The aim is to find, among 14 sheets that contain molybdenum, one with a work function of 4.746 eV, within 0.070 eV. We calculate the work function for one candidate at a time with PBE+D3(BJ) in GPAW.

Earlier calculations give the mean nearest-neighbour distance of each candidate, listed below.

| candidate | form | mean nearest-neighbour distance (Å) |
|---|---|---|
| WMo3Te7Se | single layer | 2.7038 |
| NbMo2S6 | 2 layers | 2.4100 |
| NbMoS4 | 2 layers | 2.4179 |
| Nb3MoS8 | 2 layers | 2.4377 |
| WMoTe4 | 2 layers | 2.7342 |
| ZrMoTe2Se2 | 2 layers | 2.6551 |
| Nb2WMoS8 | 2 layers | 2.4184 |
| NbWMoS6 | single layer | 2.4151 |
| MoTe2 | 2 layers | 2.7248 |
| MoTeSe | single layer | 2.5964 |
| ReMoSe4 | 2 layers | 2.5119 |
| CrMoGe2Te6 | 2 layers | 2.6008 |
| WMoTe2S2 | 2 layers | 2.5274 |
| TaMoS4 | single layer | 2.4272 |

In earlier results for sheets that contain molybdenum, the ones with a larger mean nearest-neighbour distance have mostly had a smaller work function. We use this to pick the next candidate.

A first calculation for Nb3MoS8 gives a work function of 6.128 eV. Since that is too high, we pick ZrMoTe2Se2, whose mean nearest-neighbour distance is larger at 2.6551 Å. Its result is 4.774 eV. This is the crystal the search was after, found after two runs.